The aim is a band gap of 2.08 eV, within 0.10 eV, among 16 crystals of space group P3m1 that contain nitrogen. Each candidate gets its own PBE calculation in VASP. Known volumes per atom of the candidates, taken from earlier calculations:

```
candidate	volume per atom (Å³)
ScTl2PtN3	15.75
Ga3InN4	12.80
ScAl2N3	12.04
ScAl3N4	11.14
GaInN2	13.91
Be5GeN2	9.34
ScGa2N3	12.73
Al5GaN6	10.81
Mg5SnN2	17.27
Al6N	15.42
Al2InN3	12.35
Zn2N	14.52
TiAl2N3	11.21
ScAl7N8	11.08
LuAl3N4	11.67
AlGa5N6	11.57
```

Within crystals of space group P3m1 that contain nitrogen, earlier results mostly pair a larger volume per atom with a smaller band gap. The selection follows this. The search starts with ScGa2N3, whose band gap comes out at 1.86 eV. Since this falls short, a candidate with a smaller volume per atom is chosen: Al2InN3 (12.35 Å³), which returns 1.08 eV. Al2InN3 moves the value away from the target, contrary to the rule of thumb. The volume per atom alone does not decide the outcome, so the search continues. With the value too low, Al5GaN6 comes next for its smaller volume per atom of 10.81 Å³, and it gives 3.30 eV. A linear estimate from the last two results places the target near a volume per atom of 11.66 Å³. The closest remaining candidate is LuAl3N4 (11.67 Å³), which gives 2.86 eV. Too high. Next is ScAl2N3, which has a larger volume per atom (12.04 Å³), giving 2.02 eV. Close enough to 2.08 eV. This crystal is the one, found after five runs.